This page records a search among 8 crystals that contain chlorine for a band gap of 0.53 eV (tolerance 0.10 eV). Each candidate was calculated individually with PBEsol as implemented in VASP.

Values of the volume per atom from earlier calculations are available for all candidates and are shown in the table.

| candidate | structure | volume per atom (Å³) |
|---|---|---|
| HCl | I4/mmm | 21.7 |
| SrCl2 | P3m1 | 33.7 |
| NaCl | P6_3/mmc | 26.9 |
| SrCl2 | fluorite | 27.6 |
| ScGaCl6 | R-3 | 29.8 |
| MgTiCl6 | C2 | 25.1 |
| CuCl | zinc blende | 18.6 |
| CsCl | CsCl type | 33.8 |

Among crystals that contain chlorine, a larger volume per atom has in earlier results mostly gone together with a larger band gap, and the search makes use of this.

A first calculation on NaCl yields 4.73 eV. To lower the result, a candidate with a smaller volume per atom is needed. CuCl, at 18.6 Å³, gives 0.56 eV. This is the crystal that was looked for, and the search concludes after two runs.